To determine the biaxial strain in the (001) plane at which TaW2 (Fmmm) attains a volume per atom of 16.25 Å³, within 0.05 Å³, a series of EAM calculations was carried out in LAMMPS. Calculations are available only at -2.4, -1.2, 0, +1.2 and +2.4 %, so the search is confined to these settings.

A first run at 0 % produces 16.45 Å³.

Because stretching a crystal usually gives it more volume, a result that is too high points to the side of the range where −1.2 % lies, and the run at that setting gave 16.22 Å³. That result falls within the tolerance, which brought the search to an end.